Which of 10 crystals of space group I-42m that contain sulfur has a minimum optical phonon frequency of 59 cm⁻¹, within 2 cm⁻¹? I worked through them one at a time with r2SCAN calculations in the unnamed plane-wave code. From earlier calculations I already had the mean nearest-neighbour distance of each candidate:

| candidate | mean nearest-neighbour distance (Å) |
|---|---|
| Cu3AsS4 | 2.268 |
| TiZnCu2S4 | 2.297 |
| Mg2InAgS4 | 2.470 |
| HfZnCu2S4 | 2.324 |
| Cu3SbS4 | 2.307 |
| ZnCd3S4 | 2.420 |
| Zn2AlCuS4 | 2.287 |
| Cu2ZnSnS4 | 2.320 |
| KMg2GaS4 | 2.421 |
| Be2AlCuS4 | 2.168 |

Earlier results for crystals of space group I-42m that contain sulfur suggest that the minimum optical phonon frequency is mostly lower when the mean nearest-neighbour distance is larger. That guided my choice.

1. First I calculated HfZnCu2S4 and got 67 cm⁻¹.
2. Since the value is too high, the next choice is ZnCd3S4, whose mean nearest-neighbour distance is larger at 2.420 Å. The result is 59 cm⁻¹.

This is the one, and the search ends here.